**Finding a chosen band gap among crystals of three elements**

Goal: among 15 crystals of three elements, find one with a band gap of 3.574 eV (tolerance 0.100 eV). Each candidate is calculated separately in ABINIT 10.8.3 at the PBEsol level.

Known formation energy values for the candidates, from earlier calculations:

```
candidate	structure	formation energy (eV/atom)
ZrHf5N8	R-3m	-1.760
TiCoAs	half-Heusler	-0.904
La3SnO	Pm-3m	-1.608
ZrTiO4	Pmc2_1	-3.188
Ti5WC3	Cm	-0.623
ScB3N4	P-43m	-0.800
SrZrO3	Cmcm	-3.377
NbVO4	Cmmm	-2.561
SiGe2Pb	R3m	0.244
GaAlN2	Pmn2_1	-1.067
GaIn2Sb3	P3m1	-0.074
ScSbO4	I-4	-2.030
TaSiGe2	R3m	0.617
Ti4Nb4C5	Cm	-0.719
ZrGeO4	Cmmm	-2.517
```

Choice of candidate uses a trend from earlier results: among crystals of three elements, those with a higher formation energy mostly have a smaller band gap.

1. For Ti4Nb4C5, taken first, the band gap is 0.000 eV.
2. To bring the value up, SrZrO3 is chosen (formation energy −3.377 eV/atom, lower). Result: 3.548 eV.

That matches. Search done after two runs.